**Finding the biaxial strain in the (110) plane that gives TiRu (CsCl type) its target volume per atom**

At which biaxial strain in the (110) plane does the volume per atom of TiRu (CsCl type) hit 14.1 Å³, within 0.1 Å³? We find out by running PBEsol calculations in VASP. Keep in mind that the calculations can only be done at 0, +1, +2 and +3 %.

Our first run is at +3 %. It comes out at 14.6 Å³. So far the result is too high. We know that stretching a crystal usually gives it more volume, so that points to +2 % as the next setting. It gives 14.4 Å³.

Right direction, not enough distance. The next run is further on, at +1 %, and gives 14.3 Å³. We are heading the right way, just not far enough yet. At 0 % the result is 14.1 Å³. Good enough: it is inside the tolerance band around 14.1 Å³, so no further runs are needed.